To find the pressure that brings the density of BP (zinc blende) to 3.067 g/cm³ (tolerance 0.010 g/cm³), we ran a series of PET-MAD-S 1.6 calculations in UPET. Within this study, runs can be made at 0, 3, 6 and 12 GPa and at no other setting.

A first calculation at 0 GPa results in 2.965 g/cm³.

At this stage the result was too low. It is known that pressure raises the density, so 6 GPa was chosen next, giving 3.065 g/cm³. No further settings were tried, as this value falls within the tolerance. The search thus required two runs.